At which biaxial strain in the (0001) plane does the strain normal to the plane of ScGaN2 (P3m1) come to 1.163 %, within a tolerance of 0.300 %? This is established through calculations with PBEsol using Quantum ESPRESSO 7.5. The set of permitted settings comprises -2, -1, +1 and +2 % and nothing beyond these.

A first calculation is carried out at −2 % and returns 2.287 %. The result so far is too high. The relation that a crystal that is stretched in a plane usually gets thinner across it determines the side on which the search continues, and the calculation at −1 % yields 1.184 %. The value falls within the accepted tolerance, which brings the search to an end after two runs.